**Search over biaxial strain in the (0001) plane for a wanted strain normal to the plane in GaInAsP (R3m)**

Goal: the biaxial strain in the (0001) plane at which GaInAsP (R3m) has a strain normal to the plane of 0.387 %, within 0.050 %. Calculations with PBE in VASP. Choice of setting is restricted to -1, -0.5, +0.5 and +1 %.

At −1 % the result is 0.493 %. A crystal that is stretched in a plane usually gets thinner across it. With the value too high, this points to −0.5 %, which gives 0.245 %. No setting meets the target. The target of 0.387 % lies between the results for −1 % and −0.5 %, but neither is within tolerance. Closest is −1 %, with 0.493 %. A straight line between the two results reaches the target at about −0.79 %.